PBEsol calculations in GPAW are used to find the strain along [0001] under uniaxial stress at which Mg4ZnHgAs4 (P3m1) has a density of 5.419 g/cm³, to within 0.006 g/cm³. Runs are limited to -4.5, -3, -1.5 and 0 %.

At 0 % the calculation gives 5.334 g/cm³. So far the result is too low. Because stretching a crystal usually lowers its density, the search moves to -1.5 %. The result there is 5.377 g/cm³. On a straight line through the last two runs, the target falls at about -3.0 %. The run at -3 %, closest to that, gives 5.418 g/cm³. This meets the target within the tolerance, and no further runs are needed.